## Screening crystals of two elements by maximum zone-centre phonon frequency without LO shift

We search 8 crystals of two elements for a maximum zone-centre phonon frequency without LO shift of 1029.3 cm⁻¹, within 9.0 cm⁻¹, using PBEsol calculations in the unnamed code, one candidate after another.

The table below lists the volume per atom of every candidate, taken from earlier calculations.

```
candidate	structure	volume per atom (Å³)
La2Se3	P-3m1	28.8
ZnS	wurtzite	19.2
Al2O3	Cmc2_1	13.3
La2S3	P-3m1	25.6
InSn	NiAs type	28.3
PbS	rock salt	25.7
InP	P4_2/mnm	26.8
Sc3O	P6_322	17.3
```

Among crystals of two elements, earlier results show that a larger volume per atom mostly goes with a lower maximum zone-centre phonon frequency without LO shift. We use this to choose the next candidate.

Starting with InP, the result is 342.0 cm⁻¹.

That is too low, so the next candidate should have a smaller volume per atom: Al2O3, with 13.3 Å³. It gives 1026.1 cm⁻¹.

This crystal matches the target of 1029.3 cm⁻¹ within the tolerance, so it is the one we were looking for.